Goal: among 11 crystals that contain niobium, a crystal with a density of states near the Fermi level of 0.498 states/eV per atom (within 0.020 states/eV per atom). Each candidate was run singly with rVV10 in the unnamed code.

The table below records the mean nearest-neighbour distance of the candidates, taken from earlier calculations.

\begin{tabular}{lrr}
\hline
candidate & structure & mean nearest-neighbour distance (Å) \\
\hline
NbSnSe2S2 & P-3m1 & 2.63 \\
NbSbTe4 & P-6m2 & 2.97 \\
NbMoSe4 & P-6m2 & 2.60 \\
NbSbSe4 & P-6m2 & 2.76 \\
NbSnTe4 & P3m1 & 2.93 \\
NbSnTeSe3 & P3m1 & 2.77 \\
NbVS4 & P-6m2 & 2.45 \\
NbSnPbC & R3m & 2.40 \\
NbS2 & CdI2 type & 2.51 \\
Nb2PdSe2S4 & C2/m & 2.47 \\
NbSbS4 & P-6m2 & 2.61 \\
\hline
\end{tabular}

For crystals that contain niobium, earlier results showed mean nearest-neighbour distance and density of states near the Fermi level rising together: where the mean nearest-neighbour distance was larger, the density of states near the Fermi level was mostly higher as well. The candidates were chosen accordingly.

Run 1 was on NbSbS4. The density of states near the Fermi level came to 0.725 states/eV per atom. Result too high. Moved to a smaller mean nearest-neighbour distance with NbSnPbC (2.40 Å): 0.511 states/eV per atom. The value fell within the tolerance, so the search ended with this crystal.